Tuning the ionisation energy of Si (diamond) by thickness of a hydrogen-capped film with (111) faces

The task is to find the thickness of a hydrogen-capped film with (111) faces at which Si (diamond) has an ionisation energy of 4.861 eV, to within 0.009 eV. The calculations use revTPSS in VASP 6.6.1. These calculations start from structures relaxed with PBE. The choice of settings is limited to 6.3, 9.5, 12.6 and 15.8 Å.

A first run at 9.5 Å returns 4.916 eV. Since the value is too high and the direction is unknown, we try 12.6 Å. This gives 4.861 eV. The deviation from the target of 4.861 eV is within the tolerance, so no further runs are needed.